### The maximum zone-centre phonon frequency without LO shift of crystals with the wurtzite structure: a search for a given value

Of 10 crystals with the wurtzite structure, the aim was to identify one with a maximum zone-centre phonon frequency without LO shift of 422 cm⁻¹, to within 20 cm⁻¹. The maximum zone-centre phonon frequency without LO shift was obtained with PET-OMat-S in UPET 0.3.1, candidate by candidate.

Earlier calculations had provided the volume per atom for every candidate. These values are given in the following table.

```
candidate,volume per atom (Å³)
GaAs,23.81
SiSn,28.00
CdSe,29.90
CdO,17.08
GaN,11.75
InAs,29.69
AlAs,23.55
BAs,14.00
BN,5.96
GaP,20.91
```

For crystals with the wurtzite structure, a larger volume per atom had mostly coincided with a lower maximum zone-centre phonon frequency without LO shift in earlier results, so candidates were selected with this in mind.

Starting with CdSe, the maximum zone-centre phonon frequency without LO shift was found to be 174 cm⁻¹. Since the result was too low, the next candidate was chosen with a smaller volume per atom. This was AlAs (23.55 Å³), which gave 351 cm⁻¹. A straight line through the last two results placed the target at a volume per atom of about 21.00 Å³. Of the remaining candidates, GaP came nearest, with 20.91 Å³, and gave 349 cm⁻¹. For GaP the result went the wrong way, which showed that the volume per atom alone did not determine the outcome. The search was nevertheless continued. Since the result was too low, the next candidate was chosen with a smaller volume per atom. This was CdO (17.08 Å³), which gave 428 cm⁻¹. This was the crystal that had been sought, and the search ended there.